# Matching a target formation energy within crystals of space group R32

Which of 11 crystals of space group R32 has a formation energy of -1.4915 eV/atom within 0.1000 eV/atom? The formation energy is calculated with r2SCAN in VASP, one candidate at a time.

Values of mean nearest-neighbour distance for all candidates, taken from earlier calculations, are as follows.

| candidate | mean nearest-neighbour distance (Å) |
|---|---|
| CaZrAl2O6 | 1.9331 |
| SrZrAl2O6 | 1.9579 |
| Mo3AsP2 | 2.4710 |
| BaHfFe2O6 | 2.0245 |
| YSc2TiO6 | 2.0121 |
| NaLi3Ta4O12 | 1.9993 |
| BaAl2B2O7 | 1.5639 |
| BaZrAl2O6 | 1.9950 |
| W3PN2 | 2.1855 |
| Ti2TaN3 | 2.1683 |
| Cr3Mo3Sn2 | 2.5286 |

Earlier results for crystals of space group R32 show that those with a larger mean nearest-neighbour distance mostly have a higher formation energy, which guides the choice. We start with NaLi3Ta4O12, whose formation energy comes out as -2.9460 eV/atom. The value falls short of the target, so W3PN2, with a larger mean nearest-neighbour distance of 2.1855 Å, comes next and gives 0.0027 eV/atom. A straight line through the last two results puts the target at a mean nearest-neighbour distance of about 2.0911 Å. Of those left, BaHfFe2O6 (2.0245 Å) comes nearest and gives -2.3755 eV/atom. A larger mean nearest-neighbour distance should raise the result, so Ti2TaN3 (2.1683 Å) is calculated next, giving -1.5048 eV/atom. This crystal matches the target of -1.4915 eV/atom within tolerance and is the one sought, found after four runs.